Mean nearest-neighbour distance of NiCu (P4/mmm) as a function of thickness of a film with (110) faces

The task: find the thickness of a film with (110) faces at which the mean nearest-neighbour distance of NiCu (P4/mmm) comes to 2.410 Å, within 0.002 Å. The runs use LDA in the unnamed plane-wave code. Each run must use one of the listed settings. These are 3.4, 6.9, 10.3 and 13.8 Å.

The first run, at 13.8 Å, gives 2.415 Å. The first run used the setting at one end of the range. Its result was too high. Only settings on one side remain, so 6.9 Å comes next. It gives 2.395 Å. One side of the target is at 6.9 Å, the other at 13.8 Å. The run at 10.3 Å, between them, gives 2.409 Å. That is close enough to 2.410 Å. The search stops after three runs.